This entry records a search for the pressure at which BiSbTe2O2 (Cmmm) has a mean nearest-neighbour distance of 2.418 Å, to within 0.003 Å. All runs use r2SCAN in the unnamed plane-wave code. Only the settings 0, 1.5, 3, 4.5 and 6 GPa were available for the calculations.

The first run, at 4.5 GPa, gave 2.404 Å. Given that pressure usually brings the atoms closer together, a value that is too low indicates on which side the next setting should lie. Accordingly, 3 GPa was chosen and gave 2.417 Å. This result falls within the accepted tolerance around the target of 2.418 Å. No further setting was tested.